We want to find the pressure at which NbN (rock salt) has a Fermi velocity of 8.744 ×10⁵ m/s, give or take 0.020 ×10⁵ m/s. To find it, we run WC in Elk. We took the structures as relaxed with PBE and then ran the calculations on them. We can only run the calculation at a fixed set of settings, namely 0, 2.5, 5, 7.5 and 10 GPa.

So first we try 10 GPa. That gives 8.986 ×10⁵ m/s.

So the opening run was at the edge of the range, and it gave too high a value. There is no room to go further out, which means every remaining candidate is on one side. We take 7.5 GPa next and get 8.909 ×10⁵ m/s.

A straight line through the last two results hits the target at roughly 2.1 GPa. The nearest setting to that is 2.5 GPa, which gives 8.750 ×10⁵ m/s.

So the result falls within the tolerance, and the search is finished after three runs.